## Searching films that contain titanium for a given surface energy

I wanted to find, among 12 films that contain titanium, one with a surface energy of 0.73 J/m² give or take 0.04 J/m². Each candidate was calculated in turn with CHGNet 0.3.0 in the chgnet package. I collected the mean nearest-neighbour distance of the candidates from earlier calculations in this table:

| candidate | crystal structure | film | mean nearest-neighbour distance (Å) |
|---|---|---|---|
| TiNbO4(100) | I-4m2 | 3.9 Å | 1.917 |
| Ti2Pd3(001) | Cmcm | 6.8 Å | 2.634 |
| TiN(001) | rock salt | 14.9 Å | 2.082 |
| TiSi(100) | Pnma | 6.5 Å | 2.435 |
| Ti4CuAg(110) | P4/mmm | 6.2 Å | 2.684 |
| TiCo2Sn(110) | Heusler | 4.2 Å | 2.409 |
| Ti2O3(0001) | R-3c | 6.9 Å | 1.923 |
| TiGeO4(001) | P2_1/c | 9.8 Å | 1.855 |
| Ti2BC(100) | P2_1/m | 4.4 Å | 2.035 |
| TiSiGe(010) | Fdd2 | 4.3 Å | 2.643 |
| ZrTiN2(11-20) | R-3m | 4.6 Å | 2.114 |
| ZrTiO4(100) | I-4m2 | 5.9 Å | 1.914 |

Earlier results for films that contain titanium suggest that the surface energy is mostly higher when the mean nearest-neighbour distance is larger. That guided my choice. First I calculated Ti2BC(100) and got 1.55 J/m². Since the value is too high, the next choice is TiGeO4(001), whose mean nearest-neighbour distance is smaller at 1.855 Å. The result is 0.74 J/m². So this is the crystal I was looking for.